This search asks which biaxial strain in the (110) plane gives Si (diamond) a mean nearest-neighbour distance of 2.363 Å, with a tolerance of 0.001 Å. The answer comes from a series of calculations with PET-MAD-S 1.6 in UPET 0.3.1. Only 0, +0.75, +1.5 and +2.25 % are available as settings for the runs, and any answer must be chosen from among them.

A first run at 0 % gives us 2.357 Å. With a value that is too low, we can use what physics tells us to pick the next setting. In this case stretching a crystal usually moves its atoms apart, which points toward +0.75 %, and that setting gives 2.361 Å. The value moved toward the target without reaching it, so we take a further step to +2.25 %. The result is 2.370 Å. Since the results at +0.75 % and +2.25 % fall on either side of the target, we try +1.5 %, a setting between the two, and get 2.366 Å. The search stops at this point because the target 2.363 Å falls between the results of the neighbouring settings +0.75 % and +1.5 %, and both lie outside the tolerance. The closer one is +0.75 %, giving 2.361 Å. Interpolating along a straight line between the two results places the target at about +1.05 %.